Problem: which of 8 crystals that contain sulfur has an effective electron mass of 0.087 mₑ, within 0.007 mₑ? The effective electron mass is calculated with PBE+rVV10L in VASP, one candidate at a time. The crystal structures had been relaxed with PBEsol beforehand. For each candidate, the minimum direct gap is already available from previous calculations:

<table>
<tr><th>candidate</th><th>minimum direct gap (eV)</th></tr>
<tr><td>ZnCd5Se3S3 (P3m1)</td><td>0.6</td></tr>
<tr><td>MgInS2I (P2/m)</td><td>1.4</td></tr>
<tr><td>Zn2GaCuS4 (I-42m)</td><td>1.3</td></tr>
<tr><td>Pb2SeS (P3m1)</td><td>1.1</td></tr>
<tr><td>Zr3HfS8 (C2/c)</td><td>0.9</td></tr>
<tr><td>BeCdSeS (R3m)</td><td>1.1</td></tr>
<tr><td>MgCd5Se3S3 (P3m1)</td><td>0.7</td></tr>
<tr><td>BeCd5Se3S3 (P3m1)</td><td>0.6</td></tr>
</table>

Among crystals that contain sulfur, a larger minimum direct gap has mostly gone with a larger effective electron mass in earlier results. The search uses this as a guide.

First candidate: Zn2GaCuS4, with 0.159 mₑ. The value is above the target. The next candidate, Pb2SeS, has a smaller minimum direct gap of 1.1 eV and yields 0.283 mₑ. The rule of thumb fails for Pb2SeS, whose result moved away from the target. So the minimum direct gap is not sufficient as a guide, and the search proceeds. To lower the result, MgCd5Se3S3 is taken next, with a smaller minimum direct gap of 0.7 eV. It gives 0.105 mₑ. Too high. Next is a crystal with a smaller minimum direct gap, namely ZnCd5Se3S3 (0.6 eV), which gives 0.087 mₑ. The tolerance is met, and the search ends with this crystal.